The Young's modulus of crystals that contain arsenic: a targeted search

The target is a Young's modulus of 130 GPa, within 3 GPa, among 14 crystals that contain arsenic. The Young's modulus is obtained for one candidate at a time from SevenNet-0 calculations in SevenNet. The mean nearest-neighbour distance of each candidate is known from earlier calculations and is listed below.

| candidate | mean nearest-neighbour distance (Å) |
|---|---|
| LaGdAs2O8 (I-4m2) | 1.840 |
| AlGaSbAs (R3m) | 2.529 |
| In6As5P (Cm) | 2.633 |
| AlBAsN (P3m1) | 1.784 |
| Nb4As3P (P1) | 2.580 |
| AlInB4As2P4 (P-4m2) | 2.089 |
| In6AsP5 (R3) | 2.580 |
| AlGaSbAs (Pm) | 2.528 |
| AlGa5As6 (Cm) | 2.485 |
| GaIn2Sb2As (P3m1) | 2.704 |
| CdSiAs2 (I-42d) | 2.473 |
| Ga2SbAs (P-4m2) | 2.561 |
| Al2AsP (P3m1) | 2.405 |
| Al5AsP4 (I-4m2) | 2.392 |

In earlier results for crystals that contain arsenic, the mean nearest-neighbour distance and the Young's modulus mostly move in opposite directions: a larger mean nearest-neighbour distance goes with a lower Young's modulus. This is used to select candidates.

The first candidate is In6AsP5, whose Young's modulus comes out as 70 GPa. Since the value is too low, a candidate with a smaller mean nearest-neighbour distance follows, namely LaGdAs2O8 with 1.840 Å. The calculation gives 106 GPa. The result lies below the target. Moving to a smaller mean nearest-neighbour distance, the next candidate is AlBAsN, at 1.784 Å, and it gives 131 GPa. The result matches the target of 130 GPa, so this is the crystal that was looked for.